The question here is at which strain along [100] under uniaxial stress the minimum direct gap of Ge2SiN4 (I-42d) reaches 3.994 eV, within 0.010 eV. We answer it with calculations using HSE06@PBE in GPAW 26.7.0. The atomic positions and cell shapes were taken from a prior relaxation with PBE. Results can be looked up for the settings -3, -1.5, 0, +1.5 and +3 %, but not for any intermediate setting.

The search begins with a run at +1.5 %. The result is 3.810 eV. This value is too low. With only one run we cannot tell in which direction to move, so we try -1.5 % next and get 3.960 eV. Right direction, not far enough. The next run is at -3 %, which gives 3.988 eV. That is close enough to the target of 3.994 eV, and the search ends after three runs.